**Searching crystals that contain scandium for a chosen formation energy**

The aim is to find, among 12 crystals that contain scandium, one with a formation energy of −2.9666 eV/atom, within 0.1000 eV/atom. Candidates are calculated one after another with r2SCAN in the unnamed code. The known mean atomic masses of the candidates are listed below.

| candidate | structure | mean atomic mass (u) |
|---|---|---|
| ScInO3 | Cm | 41.55 |
| ScIn3C3 | P-6m2 | 60.78 |
| YSc4N5 | R-3m | 33.88 |
| ScGaSi2O7 | C2 | 25.71 |
| Sc2Ga2InN5 | C2/m | 41.42 |
| ScBiS2 | C2/c | 79.51 |
| ScNb2VB4 | Amm2 | 40.62 |
| ScTa | P-3m1 | 112.95 |
| ScGaO3 | P6_3cm | 32.54 |
| ScZnCuSe3 | Cm | 68.47 |
| YSc2Ga2InN6 | Cm | 43.09 |
| Sc4InN5 | I4/mmm | 36.47 |

The search relies on a trend seen in earlier results for crystals that contain scandium. Those with a higher mean atomic mass mostly have a higher formation energy.

The search starts with Sc4InN5, which gives −1.7202 eV/atom. Since the value is too high, ScGaSi2O7 is chosen next for its lower mean atomic mass, 25.71 u. It gives −2.9870 eV/atom. The result meets the target value −2.9666 eV/atom. This crystal is the one sought, found after two runs.